**Adjusting pressure to reach a chosen volume per atom for ZnHgTeS (R3m)**

We want the pressure that brings the volume per atom of ZnHgTeS (R3m) to 24.23 Å³, give or take 0.10 Å³. Calculations with r2SCAN, run in GPAW, are used to find it. Worth bearing in mind that runs are limited to 0, 2, 4, 6 and 8 GPa.

A first calculation at 0 GPa comes out at 27.12 Å³.

Current result too high. Physically, pressure lowers the volume per atom. That points towards 4 GPa, which returns 25.44 Å³.

The last two runs, joined by a straight line, point to roughly 6.9 GPa. Running at 6 GPa, the nearest available, gives 24.78 Å³.

By a linear estimate the target sits at about 7.7 GPa, so the next run is at the nearest available setting, 8 GPa. Result: 24.20 Å³.

Inside the tolerance, so no further runs are needed. Four runs in all.